The goal is to find which of 13 crystals that contain aluminium has a density of 5.006 g/cm³, within 0.200 g/cm³. The density is calculated with LDA in VASP 6.6.1, one candidate at a time. For all candidates, the mean atomic mass is already available. The following table lists it.

| candidate | structure | mean atomic mass (u) |
|---|---|---|
| VAlO3 | cubic perovskite | 25.18 |
| Hf2AlN | P6_3/mmc | 99.49 |
| YScAlN3 | Imm2 | 33.81 |
| GaAlP2 | R3m | 39.66 |
| AlGa2N3 | I-4m2 | 34.74 |
| Sc3AlSi | Pm-3m | 37.99 |
| Sc4AlN5 | R-3m | 27.68 |
| Zr3HfAl2C2 | P3m1 | 66.27 |
| VAlPb2O6 | Amm2 | 58.83 |
| SrZrAl2O6 | R32 | 32.88 |
| AlGa3AsPN2 | Cm | 46.26 |
| AlAuSeS | P3m1 | 83.75 |
| AlAgH2CO5 | Imma | 22.89 |

The choice of candidate follows earlier results. For crystals that contain aluminium, the mean atomic mass and the density mostly rise together.

I started with VAlO3. The calculation gives 4.657 g/cm³. The value lies below the target. A crystal with a higher mean atomic mass is therefore next. This is Sc4AlN5, at 27.68 u. The result is 4.434 g/cm³. With Sc4AlN5, the search moved in the wrong direction. This goes against the rule of thumb. Other things besides the mean atomic mass must matter. The next step follows. Since the value is too low, the search moves to a higher mean atomic mass. The next candidate is YScAlN3, with 33.81 u. It gives 5.012 g/cm³. The result lies within the tolerance. This crystal is the answer, found after three runs.